### Biaxial strain in the (100) plane needed for a given density in TaWC2 (P4/mmm)

Which biaxial strain in the (100) plane gives TaWC2 (P4/mmm) a density of 14.459 g/cm³, within 0.030 g/cm³? Runs with PBE in GPAW settle it. The search is limited to 0, +1.2, +2.4 and +3.6 %, as runs at other settings are not possible.

The first run, at 0 %, gives 14.897 g/cm³.

So far the result is too high. Because stretching a crystal usually lowers its density, the search moves to +1.2 %, which gives 14.676 g/cm³.

A straight line through the last two runs reaches the target at about +2.4 %. The nearest available setting is +2.4 %, which gives 14.443 g/cm³.

That result is close enough to 14.459 g/cm³. The search stops after three runs.